Which of 11 films with (010) faces has a minimum direct gap of 1.64 eV within 0.10 eV? Candidates calculated in turn with r2SCAN using the unnamed code.

Earlier calculations give the following mean nearest-neighbour distance for the candidates.

\begin{tabular}{lrrr}
\hline
candidate & crystal structure & film & mean nearest-neighbour distance (Å) \\
\hline
LuTaO4(010) & Pc & 5.0 Å & 1.948 \\
GaIn4As5(010) & Imm2 & 10.8 Å & 2.567 \\
Na5LiC6(010) & Imm2 & 6.1 Å & 1.865 \\
NaLi2Sc3N3Cl3(010) & Cm & 5.0 Å & 2.079 \\
GaIn3P4(010) & Cm & 10.2 Å & 2.444 \\
In3BiS6(010) & P2\_1/m & 7.7 Å & 2.481 \\
ScAlIn2N4(010) & Cm & 3.4 Å & 1.899 \\
Ga2HgSe2(010) & – & 9 Å, Se at the surface & 2.569 \\
InBiS2(010) & P2\_1/m & 11.1 Å & 2.574 \\
Sc2TiSiO7(010) & Cm & 8.7 Å & 1.768 \\
Zr2SeO3(010) & – & 10 Å, Se at the surface & 2.207 \\
\hline
\end{tabular}

The choice of candidates relies on earlier results for films with (010) faces, in which a larger mean nearest-neighbour distance has mostly come with a smaller minimum direct gap. LuTaO4(010) first. Result 4.49 eV. Above target. The next candidate, InBiS2(010), has a larger mean nearest-neighbour distance of 2.574 Å and returns 0.84 eV. Linear estimate: mean nearest-neighbour distance about 2.437 Å. Closest remaining candidate GaIn3P4(010) (2.444 Å): 1.60 eV. This is the crystal sought. Search closed.